To find out which biaxial strain in the (001) plane gives AgMo (P4/mmm) a mean nearest-neighbour distance of 2.6942 Å, within 0.0050 Å, we carry out a series of PET-OMat-S calculations in UPET. Calculations are available only at the following settings: -1.2, 0, +1.2 and +2.4 %.

We begin at 0 % and obtain 2.6654 Å. The value so far is too low. Since stretching a crystal usually moves its atoms apart, the next setting to try is +2.4 %, which gives 2.7295 Å.

From a linear estimate based on the last two runs, the target should be reached near +1.1 %. The closest setting we can use is +1.2 %, and it yields 2.6975 Å. The result lies within the tolerance of the target value, so no further runs are needed.